Among 15 films that contain oxygen, a crystal with an electron affinity of 2.79 eV ± 0.10 eV is sought. Candidates are calculated one after another using CP2K at the PBE level. The geometries were taken from an earlier relaxation with LDA. The following values of band gap were taken from earlier calculations on the candidates.

```json
[
  {"candidate": "RbScO2(11-20)", "crystal structure": "R-3m", "film": "4.8 Å", "band gap (eV)": 2.0},
  {"candidate": "NbAlO4(010)", "crystal structure": "Cmmm", "film": "9.7 Å", "band gap (eV)": 1.4},
  {"candidate": "CaHfO2F2(11-20)", "crystal structure": "R3m", "film": "5.5 Å", "band gap (eV)": 4.5},
  {"candidate": "SrTiO3(100)", "crystal structure": "I4/mcm", "film": "8.2 Å", "band gap (eV)": 2.5},
  {"candidate": "MgGeO3(11-20)", "crystal structure": "R-3", "film": "4.9 Å", "band gap (eV)": 2.8},
  {"candidate": "LiGaO2(11-20)", "crystal structure": "R-3m", "film": "8.7 Å", "band gap (eV)": 2.7},
  {"candidate": "MgSnO3(0001)", "crystal structure": "R-3", "film": "13.9 Å", "band gap (eV)": 3.2},
  {"candidate": "CdO(110)", "crystal structure": "–", "film": "14 Å, Cd at the surface", "band gap (eV)": 0.3},
  {"candidate": "Li3AlGa2O6(100)", "crystal structure": "C2/m", "film": "12.9 Å", "band gap (eV)": 2.2},
  {"candidate": "LaLuO3(100)", "crystal structure": "Pnma", "film": "5.9 Å", "band gap (eV)": 2.9},
  {"candidate": "Ta2O5(010)", "crystal structure": "Cmmm", "film": "6.5 Å", "band gap (eV)": 2.1},
  {"candidate": "ZrTi3O8(010)", "crystal structure": "Cmmm", "film": "9.8 Å", "band gap (eV)": 1.6},
  {"candidate": "Na4Br2O(001)", "crystal structure": "I4/mmm", "film": "7.3 Å", "band gap (eV)": 2.2},
  {"candidate": "TiO2(001)", "crystal structure": "I4_1/amd", "film": "9.5 Å", "band gap (eV)": 1.5},
  {"candidate": "TiSiO4(010)", "crystal structure": "Cmmm", "film": "9.4 Å", "band gap (eV)": 0.6}
]
```

The choice of candidates is guided by earlier results for films that contain oxygen, in which a larger band gap mostly goes with a smaller electron affinity.

A first calculation for MgGeO3(11-20) gave an electron affinity of 4.00 eV. Since the value was above the target, MgSnO3(0001) was tried next, with a larger band gap of 3.2 eV. The result was 2.78 eV. The target of 2.79 eV is thereby met within the tolerance, and this crystal is identified as the one sought.